My goal was to find, among 12 crystals of three elements, one whose Debye temperature comes to 373 K within 10 K. I ran PET-OMAD-S calculations in UPET 0.3.1 for one candidate at a time. Here is the volume per atom for each candidate, taken from earlier calculations:

| candidate | structure | volume per atom (Å³) |
|---|---|---|
| AlIn4As5 | R3m | 27.15 |
| CaMgGe | half-Heusler | 25.26 |
| ZrHf2C3 | P-3m1 | 12.41 |
| Zr2Nb3N5 | R-3m | 10.97 |
| Al2CuRu3 | P-3m1 | 12.91 |
| W3Mo2Si10 | C2/m | 13.33 |
| ScAl3N4 | Pm-3m | 9.18 |
| MgHg2N2 | P-3m1 | 13.88 |
| Zn4S3O | P-43m | 17.12 |
| CrWO6 | P4/nmm | 14.03 |
| Nb4Se3S | P-6m2 | 16.73 |
| Ba3ZnCd2 | P-3m1 | 34.62 |

From what we already know about crystals of three elements, a lower Debye temperature usually comes with a larger volume per atom. That guided the next pick. For Ba3ZnCd2, my first calculation, I got 157 K. That was too low. I tried AlIn4As5 next, with a volume per atom of 27.15 Å³, which is smaller, and found 246 K. Following a straight line through the last two results, the target lies at a volume per atom of about 16.49 Å³. The nearest crystal left is Nb4Se3S (16.73 Å³), and its result was 380 K. That makes this the crystal I was after, matching 373 K closely enough.